## Matching a set band gap within crystals that contain hafnium

One candidate at a time, calculations with LAK in VASP determine the band gap until one of 9 crystals that contain hafnium gives 3.623 eV within 0.100 eV. Before these calculations, a relaxation with r2SCAN fixed the crystal structures. For every candidate, the mean atomic mass is already known and appears in the table.

```
candidate,structure,mean atomic mass (u)
Hf4CN3,I4/mmm,96
HfSn3Se4S4,R3m,82
Hf4TiC5,Immm,82
NaLaHfTiO6,F-43m,48
ZrHf3Se8,P1,105
HfTiN2,C2/m,64
HfNiSn,half-Heusler,119
ZrHf2GeO8,Cmmm,54
ZrHf2TiO8,C222,52
```

The search relies on a trend from earlier results for crystals that contain hafnium: where the mean atomic mass is higher, the band gap is mostly smaller. The first candidate is Hf4CN3. Its band gap is 0.000 eV. Too low. A candidate with a lower mean atomic mass follows, namely ZrHf2TiO8 at 52 u, and yields 3.570 eV. The crystal therefore fits the target, which ends the search.